The aim is to find the biaxial strain in the (10-10) plane that brings the volume per atom of NbVPC (P-6m2) to 11.72 Å³, with a tolerance of 0.02 Å³. Runs were done with PBEsol in VASP. It should be kept in mind that calculations are possible at -2.4, -1.6, -0.8 and 0 % and at no other settings.

Starting at 0 %, the result is 12.07 Å³.

The value so far is too high. Since stretching a crystal usually gives it more volume, the next run uses −1.6 %, which gives 11.84 Å³.

From a straight line through the two most recent results, the target should be met near −2.43 %. The run was made at −2.4 %, the nearest possible setting, giving 11.73 Å³.

That lies within the tolerance, and no further runs were needed.